**Sifting through crystals of space group P3m1 in pursuit of a given formation energy**

Among 11 crystals of space group P3m1, is there one whose formation energy comes to -1.097 eV/atom, within 0.040 eV/atom? The formation energy of each candidate is worked out in turn, using PBE+D3(BJ) in GPAW. Earlier calculations already give the volume per atom of each candidate, as the table below shows.

```
candidate    volume per atom (Å³)
Ti3SeS5                    18.348
Nb3MoSeS7                  18.604
Bi5SbTe6                   33.061
TaVSe2S2                   19.089
Na2Al2Se3S                 24.333
Mo4Te3Se2S3                20.122
TiSnTeS3                   22.361
TaMoTe3S                   23.046
CdTe                       39.011
W3SnTe4S4                  21.663
Pt2Se3S                    19.045
```

Among crystals of space group P3m1, a larger volume per atom has usually gone hand in hand with a higher formation energy. That pattern steers the search.

We start with CdTe, which gives -0.037 eV/atom. To bring the value down, the next choice has a smaller volume per atom: W3SnTe4S4, at 21.663 Å³, giving -0.359 eV/atom. Too high, so we turn to a smaller volume per atom, choosing Ti3SeS5 (18.348 Å³), which gives -1.379 eV/atom. A straight line through the last two points suggests a volume per atom near 19.264 Å³. Of those left, TaVSe2S2 (19.089 Å³) comes closest, and yields -0.909 eV/atom. The last result is too high. Going to a smaller volume per atom means Nb3MoSeS7, with 18.604 Å³, and its result is -1.097 eV/atom. That settles it: this is the crystal that meets the target of -1.097 eV/atom.